Which biaxial strain in the (11-20) plane brings SrRu2O6 (P-31m) to the desired volume per atom

For SrRu2O6 (P-31m), the aim was to find the biaxial strain in the (11-20) plane at which the volume per atom reaches 13.697 Å³, to within 0.020 Å³. The calculations were made with PBEsol in VASP 6.6.1. Please keep in mind that the runs are restricted to -0.75, 0, +0.75 and +1.5 %.

The starting point was +0.75 %, where the result was 13.587 Å³. With the result too low, I relied on the fact that stretching a crystal usually gives it more volume. That points towards +1.5 %, which gave 13.693 Å³. As this is within the tolerance, no further runs were needed. The search took two runs in total.